Candidates are taken from 16 crystals that contain niobium and calculated one by one with Quantum ESPRESSO at the PBE level, until one has a volume per atom within 0.200 Å³ of 15.186 Å³. Each candidate is listed with its known mean atomic mass.

| candidate | structure | mean atomic mass (u) |
|---|---|---|
| NbV2Al | Ama2 | 55 |
| TiNbAlMo | F-43m | 66 |
| Hf2Ti3Nb3Si8 | Pmm2 | 63 |
| NbSi2BiO8 | I-4m2 | 41 |
| Nb3CN2 | Pmmn | 53 |
| TaNbV2O10 | Amm2 | 38 |
| NbCrO4 | I-4m2 | 35 |
| NbRuO4 | Cmmm | 43 |
| TiNb2CN2 | P-3m1 | 46 |
| Ba2NbPO6 | P4/mmm | 49 |
| TaNbC2 | P-6 | 74 |
| Li2TaNbO6 | P4/mmm | 38 |
| KNbO3 | R3m | 36 |
| Hf2TaNbV8 | R3m | 87 |
| NbBC2 | R3m | 32 |
| TaNb3 | Fm-3m | 115 |

The choice of the next candidate follows a trend seen in earlier results for crystals that contain niobium: a higher mean atomic mass mostly comes with a larger volume per atom. The first candidate is Li2TaNbO6. Its volume per atom is 12.397 Å³. This is too low, so a crystal with a higher mean atomic mass is next: TiNbAlMo, with 66 u. It gives 16.473 Å³. Linear estimate from the last two results: mean atomic mass ≈ 57 u. Nearest remaining candidate: NbV2Al (55 u), result 15.138 Å³. This crystal is the one that was looked for.